Selecting from crystals of space group P4/mmm by mean nearest-neighbour distance

Question: which of 12 crystals of space group P4/mmm has a mean nearest-neighbour distance of 1.9274 Å, within 0.0300 Å? The mean nearest-neighbour distance is calculated one candidate at a time with r2SCAN in VASP.

Candidates with their known mean atomic mass:

| candidate | mean atomic mass (u) |
|---|---|
| CsPbBrCl2 | 98 |
| Ba3Ti2SnO9 | 51 |
| Ge2TeSe | 88 |
| ScNbC2 | 40 |
| La2NiSnO6 | 55 |
| LiSbS2 | 48 |
| ZnCuH2 | 33 |
| NaYSn2O6 | 45 |
| CaYFe2O5 | 36 |
| Ba2NbSnO6 | 58 |
| Al5Mo3 | 53 |
| Mg2ScTaO6 | 37 |

Earlier results for crystals of space group P4/mmm show that those with a higher mean atomic mass mostly have a larger mean nearest-neighbour distance. This guides the choice of the next candidate.

Run 1, Ba2NbSnO6: 2.2183 Å. Too high. NaYSn2O6, whose mean atomic mass is 45 u, is lower in mean atomic mass and gives 2.1571 Å. Too high, so a crystal with a lower mean atomic mass is next: ZnCuH2 (mean atomic mass 33 u). It gives 1.9157 Å. This crystal is the one that was looked for, and the search ends.